For LaAlO3 (cubic perovskite), where does the volume per atom hit 11.029 Å³, to within 0.040 Å³, as we vary the biaxial strain in the (111) plane? We find out with PET-MAD-S 1.6 in UPET. We're limited here, because the only settings available for a run are 0, +1.5, +3 and +4.5 %.

The first run is at 0 %, and it comes out at 10.773 Å³. What we have so far is too low. Physics helps here: stretching a crystal usually gives it more volume. Following that, the next setting is +3 %, and it gives 11.294 Å³. From the last two runs, a straight line suggests about +1.5 %. So +1.5 % is next, being the nearest we have, and it comes out at 11.029 Å³. That result is within the tolerance, and the search ends.

To keep track of everything, the table below collects every run described above, in the order it was made.

```
strain (%)  volume per atom (Å³)
0                         10.773
3                         11.294
1.5                       11.029
```